Aim: among 12 films with (100) faces, find one with an ionisation energy of 4.74 eV, within 0.10 eV. Candidates are calculated one by one with HSE06@PBE in GPAW 26.7.0. Before these calculations, each structure was relaxed using r2SCAN.

Earlier calculations give the band gap of each candidate, as listed below.

| candidate | crystal structure | film | band gap (eV) |
|---|---|---|---|
| Sr4MgZnN4(100) | Cmmm | 5.4 Å | 1.15 |
| BaCdSbF(100) | P4/nmm | 9.1 Å | 1.29 |
| Cd3Se2S(100) | Imm2 | 4.3 Å | 2.81 |
| LiGaO2(100) | Pna2_1 | 8.1 Å | 3.67 |
| LiC(100) | Immm | 10.9 Å | 4.64 |
| Ga5P4N(100) | Imm2 | 3.7 Å | 2.94 |
| GaAlN2(100) | Pca2_1 | 13.6 Å | 3.48 |
| KAuS(100) | Cmcm | 15.7 Å | 2.95 |
| CdHgS2(100) | Pmn2_1 | 12.7 Å | 1.92 |
| Si3Sn(100) | C2/m | 6.6 Å, H-capped | 1.79 |
| CsAuBr3(100) | I4/mmm | 7.6 Å | 2.22 |
| LaHS(100) | P4/nmm | 12.2 Å | 1.70 |

Earlier results for films with (100) faces show that those with a larger band gap mostly have a higher ionisation energy. This guides the choice here, though the rule is drawn from films with (100) faces only.

The first candidate is Cd3Se2S(100), with an ionisation energy of 6.41 eV.

That is too high, so next comes a crystal with a smaller band gap: BaCdSbF(100), at 1.29 eV. It gives 3.41 eV.

A straight line through the last two results puts the target at a band gap of about 1.96 eV. Of those left, CdHgS2(100) comes nearest (1.92 eV) and gives 6.34 eV.

Joining the last two points with a straight line gives a band gap near 1.58 eV. LaHS(100), with 1.70 eV, is nearest among the rest and gives 4.26 eV.

On a linear estimate the target needs a band gap of about 1.75 eV. Among the remaining candidates, Si3Sn(100) is closest at 1.79 eV. Its result is 5.07 eV.

The search has come to an end with no match for 4.74 eV. Judging by the results and the rule behind the search, the band gap ought to be between 1.70 eV and 1.79 eV. None of the untried candidates sits in that band. Of those tried, Si3Sn(100) was nearest, with 5.07 eV.